This search determines the biaxial strain in the (0001) plane that brings the mean nearest-neighbour distance of Al2O3 (R-3c) to 1.872 Å, within 0.001 Å. Calculations use AM05 and are performed in VASP. Runs are available only at the following settings: 0, +0.8, +1.6 and +2.4 %.

At 0 %, the calculated value is 1.863 Å. As stretching a crystal usually moves its atoms apart, a value that is too low indicates on which side to continue. The next run uses +1.6 % and yields 1.881 Å. The last two results, joined by a straight line, put the target near +0.80 %. The run is made at +0.8 %, the closest available setting, and gives 1.872 Å. This value lies within the tolerance around the target of 1.872 Å, so the search stops here.

All runs described above are listed below in order of execution.

| strain (%) | mean nearest-neighbour distance (Å) |
|---|---|
| 0 | 1.863 |
| 1.6 | 1.881 |
| 0.8 | 1.872 |